### Finding the right pressure for a chosen density in TaCo3 (Cu3Au type)

At which pressure does the density of TaCo3 (Cu3Au type) reach 13.070 g/cm³, within 0.010 g/cm³? Calculations with PBEsol in VASP 6.6.1 can answer this. Runs were possible at a fixed set of settings only. These were 0, 1.5, 3 and 4.5 GPa.

A first calculation at 0 GPa gives 12.865 g/cm³. It is known that pressure raises the density. With the value too low, the search turns to 3 GPa. The result there is 13.004 g/cm³. Draw a straight line through the last two points. It reaches the target near 4.4 GPa. At 4.5 GPa, the nearest option, the result is 13.071 g/cm³. The target is reached, and the search ends after three runs.

The table below lists every run described above, in the order they were made.

```
pressure (GPa)  density (g/cm³)
0                        12.865
3                        13.004
4.5                      13.071
```